Which pressure gives the wanted lattice parameter a for Cu (fcc)

This search looks for the pressure that gives Cu (fcc) a lattice parameter a of 3.5420 Å. The tolerance is 0.0040 Å. Each run uses PET-OMAD-S in UPET 0.3.1. Only 0, 3, 6, 9 and 12 GPa can be used. Other settings are not available for runs.

The first run is at 0 GPa. It gives 3.5641 Å.

So far the result is too high. Since pressure usually shortens the lattice parameters, the search moves to 6 GPa. That run gives 3.5209 Å.

The last two runs suggest, on a straight line, a setting of about 3.1 GPa. The nearest available one is 3 GPa. At 3 GPa, the value is 3.5415 Å.

This lies within the tolerance. The search took three runs.